# Finding the pressure that gives RuO4 (C2/c) the wanted exciton binding energy

For RuO4 (C2/c), I look for the pressure that brings the exciton binding energy to 1.75 eV, with a tolerance of 0.05 eV. Each run is a G0W0+BSE calculation in VASP 6.6.1. Before these calculations, I relaxed the crystal structures with r2SCAN+D3(BJ). For this question, I am limited to 0, 1.5, 3 and 6 GPa.

My first run is at 1.5 GPa. The result is 2.40 eV. The value so far is too high, but I do not yet know which way to go. A second run at 3 GPa gives 2.16 eV. If I draw a straight line through the last two results, it meets the target near 5.6 GPa. I run the closest available setting, 6 GPa, and obtain 1.78 eV. This result lies within the tolerance of the target value, so no further run is needed.